The question for In4Ag3 (I4/mmm) is which strain along [001] under uniaxial stress puts its uniaxial stress at 0.126 GPa, allowing 0.010 GPa either way. We find out with MACE-MPA-0 calculations in MACE. Calculations were possible only at -1.5, -0.75, +0.75 and +1.5 %.

We start at -0.75 %, which gives -0.063 GPa. The value so far is too low. Since more stretching needs more tensile stress, the next setting should lie on the side that corrects this, so we try +1.5 %, which gives 0.129 GPa.

That is close enough to the target of 0.126 GPa, and the search stops after two runs. Interpolation between the runs puts the point of exactly 0.126 GPa at about +1.465 %.